Searching over strain along [100] under uniaxial stress for a target transverse strain in Nb3ZnNi (I4mm)

The aim here is to find the strain along [100] under uniaxial stress that gives Nb3ZnNi (I4mm) a transverse strain of 0.294 %, within 0.060 %. I ran the calculations with PBE in VASP. The settings are limited to -1.6, -0.8, +0.8 and +1.6 %, so any run has to use one of them.

The first run, at −1.6 %, gave 0.608 %. At this point the result was too high. It is known that a crystal that is stretched in one direction usually shrinks across it, and that told me which side to search on. The next setting was +0.8 %, with a result of −0.298 %. Drawing a straight line through the last two results, I expected the target near −0.77 %. The closest setting I could use was −0.8 %, which gave 0.301 %. Since this lies within the tolerance, no further runs were needed. The search took three runs in total.

The table below lists every run described above, in the order in which I made them.

| strain (%) | transverse strain (%) |
|---|---|
| −1.6 | 0.608 |
| 0.8 | −0.298 |
| −0.8 | 0.301 |